Which of 12 point defects in crystals that contain selenium has a change in volume per atom of −0.4 %, within 0.1 %? The change in volume per atom is calculated for one candidate at a time with rev-vdW-DF2 in CP2K. Earlier calculations provide the distance to the site's neighbours for every candidate, as shown in the following table.

| candidate | crystal structure | defect | mean distance to neighbours (Å) |
|---|---|---|---|
| HgSe | zinc blende | Au-doped, cell of 32 atoms | 2.58 |
| HfSn4Se10 | P-3m1 | 8.33% Bi | 2.90 |
| ZrTaSe4 | C2/c | 25% Al | 2.59 |
| WMoTe2Se2 | P-6m2 | Bi-doped, cell of 24 atoms | 2.90 |
| TaTeSe | P-6m2 | Nb-doped, cell of 24 atoms | 2.82 |
| Nb2Mo2Se3S5 | P3m1 | 16.7% Sb | 3.04 |
| TiWSe4 | P-6m2 | Nb-doped, cell of 24 atoms | 2.61 |
| Pt3Se4S2 | P3m1 | Cl-doped, cell of 36 atoms | 2.61 |
| ZrTeSe | P-6m2 | 12.5% As | 2.65 |
| Se | P3_121 | Bi-doped, cell of 27 atoms | 2.79 |
| Hf2TeSe3 | P3m1 | S-doped, cell of 24 atoms | 2.58 |
| PtSeS | P-3m1 | Ga-doped, cell of 24 atoms | 2.55 |

The choice of candidates is guided by earlier results for point defects in crystals that contain selenium: there, a larger distance to the site's neighbours mostly comes with a larger change in volume per atom.

For the first candidate, Au-doped HgSe, the calculation gives −1.2 %. The last result falls short of the target, so Bi-doped Se is calculated next, with a larger distance to the site's neighbours of 2.79 Å. It gives 1.4 %. From the last two points, a straight line predicts a distance to the site's neighbours of roughly 2.64 Å. The nearest remaining crystal is ZrTeSe with 12.5% As, with 2.65 Å. It yields 0.7 %. The result is above the target. The search therefore moves to a crystal with a smaller distance to the site's neighbours, Nb-doped TiWSe4 (2.61 Å), which gives 1.1 %. With Nb-doped TiWSe4, the result moved away from the target instead of toward it. The distance to the site's neighbours is a useful guide but not a complete one, and the search continues. Because the value is too high, the search turns to ZrTaSe4 with 25% Al, which has a smaller distance to the site's neighbours (2.59 Å). The calculation gives −0.5 %. This value matches −0.4 % within the tolerance, so this crystal is the one that was looked for.